A screen of crystals of space group P1 by effective electron mass

Here the question is which of 11 crystals of space group P1 gives an effective electron mass of 0.29 mₑ. A deviation of 0.02 mₑ is allowed. The effective electron mass is calculated candidate by candidate, using r2SCAN in VASP. For each candidate, the band gap has already been calculated. The values are collected below.

| candidate | band gap (eV) |
|---|---|
| CdHg5Se6 | 1.068 |
| In2CdSe3S | 1.546 |
| Si11GeN16 | 5.012 |
| Al3Ga2In3As2P6 | 1.485 |
| AlCd2AgTe4 | 0.611 |
| Hf2Sn2TeSe4S3 | 1.089 |
| Ag4SiGeS6 | 1.258 |
| MgZn3Si2Ge2N8 | 3.329 |
| Zn2Sn2SbAsP2 | 0.500 |
| Zn4Si3GeN8 | 3.584 |
| AlGa2In3Sb6 | 0.393 |

For crystals of space group P1, earlier results link two properties. When the band gap is larger, the effective electron mass is mostly larger. The search follows this trend.

The first candidate is Zn2Sn2SbAsP2. Its effective electron mass comes out at 0.05 mₑ.

That is too low. So the next crystal should have a larger band gap. The choice is In2CdSe3S, with a band gap of 1.546 eV. It gives 0.16 mₑ.

Use a straight line through the two latest results. It suggests a band gap of about 2.782 eV. The nearest candidate left is MgZn3Si2Ge2N8, at 3.329 eV. It gives 0.28 mₑ.

This crystal meets the target of 0.29 mₑ. The search is complete.